Finding the biaxial strain in the (001) plane that gives AlIn6P7 (I-4m2) the wanted volume per atom

To find the biaxial strain in the (001) plane that gives AlIn6P7 (I-4m2) a volume per atom of 24.4 Å³ (within 0.1 Å³), I ran VASP with LDA at several settings. Keep in mind that the settings are limited to 0, +1.5, +3 and +4.5 %.

I started at 0 %. That gave 24.1 Å³.
The value so far is too low. We know that stretching a crystal usually gives it more volume. So I tried +1.5 % next. It gives 24.4 Å³.
This lies within the tolerance of the target. The search took two runs.